Among 13 crystals of three elements, we look for one whose maximum zone-centre phonon frequency without LO shift comes to 776.78 cm⁻¹, allowing 20.00 cm⁻¹ either way. We calculate the maximum zone-centre phonon frequency without LO shift with MACE-MPA-0+D3(BJ) in MACE, one crystal at a time. We already know the mean atomic mass of every candidate. It is shown in the table below.

```
candidate	mean atomic mass (u)
YInO3 (P3m1)	50.34
Mg2TeS (P3m1)	52.07
Zn4TeSe3 (R3m)	78.25
ScCuBr4 (C2/m)	71.35
YInO3 (R32)	50.34
ZnCd3Cl8 (C2/m)	57.18
In2BP3 (Imm2)	55.56
SiTeO4 (Cmmm)	36.61
Al2TeO6 (P-42_1m)	30.84
ScAlO3 (I4/mcm)	23.99
Al3As2P (Imm2)	43.63
P4S3O3 (C2)	26.81
YAlO3 (cubic perovskite)	32.78
```

Let us use what is already known about crystals of three elements. For these crystals, earlier results show that a higher mean atomic mass mostly comes with a lower maximum zone-centre phonon frequency without LO shift, and this helps us decide which candidate to try.

1. We start with ZnCd3Cl8, whose maximum zone-centre phonon frequency without LO shift comes out as 241.46 cm⁻¹.
2. Too low. So the next pick has a lower mean atomic mass. ScAlO3, with 23.99 u, gives 907.06 cm⁻¹.
3. A straight line through the last two results puts the target at a mean atomic mass of about 30.49 u. Of the candidates left, Al2TeO6 comes nearest, with 30.84 u, and it gives 805.50 cm⁻¹.
4. Joining the last two results with a straight line points to a mean atomic mass near 32.78 u. We choose YAlO3, whose mean atomic mass of 32.78 u is closest, and get 776.50 cm⁻¹.

This matches the target of 776.78 cm⁻¹, so this crystal is the one we were looking for. The search took four runs.